For Co3Rh (Pmm2), which strain along [001] under uniaxial stress brings the volume per atom to 11.85 Å³, within 0.01 Å³? We calculate it with PBE, using VASP. Only -3, -1.5, 0, +1.5 and +3 % are possible settings for a run here.

At +3 % the result is 12.01 Å³. The current value is too high, and stretching a crystal usually gives it more volume. So the next run uses +1.5 %. The result is 11.93 Å³. Drawing a line through the last two points puts the target near 0.0 %. We take 0 %, the closest option, and get 11.85 Å³. That lands within the tolerance around the target 11.85 Å³, and we stop.